The task is to find, among 12 crystals that contain tantalum, a crystal whose density of states near the Fermi level is 0.620 states/eV per atom, allowing a deviation of 0.020 states/eV per atom. We calculate the candidates one after another with HSE06 in the unnamed plane-wave code. Before these calculations were made, the structures were relaxed with r2SCAN.

To guide the search we use the mean atomic mass, which is known for each candidate and shown in the following table.

| candidate | mean atomic mass (u) |
|---|---|
| TaW2Si6 (Fmmm) | 79.7 |
| TaNbN2 (Pmm2) | 75.5 |
| Ta3WMo2 (P4/mmm) | 153.1 |
| Ta4WMo5 (P4/mmm) | 138.7 |
| Ti2TaBi (P4/mmm) | 121.4 |
| TaNb2WC2 (P3m1) | 95.8 |
| Ta2P3 (P-6m2) | 91.0 |
| TaNiSi4 (R-3m) | 58.7 |
| TaNb2MoC2 (P3m1) | 81.1 |
| HfTaNbRu3 (P4mm) | 125.9 |
| TaSiC2 (P6_3mc) | 58.3 |
| TaSiP (P4/nmm) | 80.0 |

To choose among the candidates, we can draw on earlier results for crystals that contain tantalum. In these, crystals with a higher mean atomic mass mostly have a higher density of states near the Fermi level.

1. To begin with, we calculate TaNiSi4 and find a density of states near the Fermi level of 0.384 states/eV per atom.
2. The result lies below the target. We therefore turn to Ta2P3, which has a higher mean atomic mass of 91.0 u, and obtain 0.489 states/eV per atom.
3. A straight line through the last two results places the target at a mean atomic mass of about 131.3 u. Of the remaining candidates, HfTaNbRu3 comes nearest, with 125.9 u, and it gives 0.729 states/eV per atom.
4. The result lies above the target. We therefore turn to Ti2TaBi, which has a lower mean atomic mass of 121.4 u, and obtain 0.622 states/eV per atom.

Its value matches the target of 0.620 states/eV per atom within the tolerance, so this crystal is the one we sought.